This search aims to find the biaxial strain in the (0001) plane at which Ga2In2TeSe3 (P3m1) attains a mean nearest-neighbour distance of 2.5839 Å, to within 0.0020 Å, using PET-OMat-S+D3(BJ) calculations in UPET 0.3.1. Only the settings -4.5, -3, -1.5 and 0 % were available for the calculations, and any answer must be drawn from them.

We begin at 0 %, which yields 2.6098 Å.

The value so far was too high. Because stretching a crystal usually moves its atoms apart, the next run used -1.5 %, which gave 2.5968 Å.

Following a linear estimate of about -3.0 % from the last two runs, we take the closest available setting, -3 %, which gives 2.5843 Å.

The value is therefore acceptable, and the search concludes after three runs in total.